For V2O5 (P-1), the biaxial strain in the (100) plane is to be found at which the minimum direct gap equals 3.100 eV to within 0.020 eV. The question is answered by calculations with HSE06, using VASP 6.6.1. Relaxation of the crystal structures had been carried out with PBE+D3(BJ) in advance. No settings other than 0, +1, +2 and +3 % were considered in the calculations.

First, a run at 0 % is performed, giving 3.294 eV. A value that was too high was obtained in the first run, which used one of the two extreme settings. The remaining candidates all lay on one side, and +1 % was taken next. The result was 3.206 eV. By a linear estimate from the last two runs, the target lies at about +2.2 %. The run is made at the nearest available setting, +2 %, and gives 3.088 eV. The deviation from the target is within the tolerance. The search was therefore closed.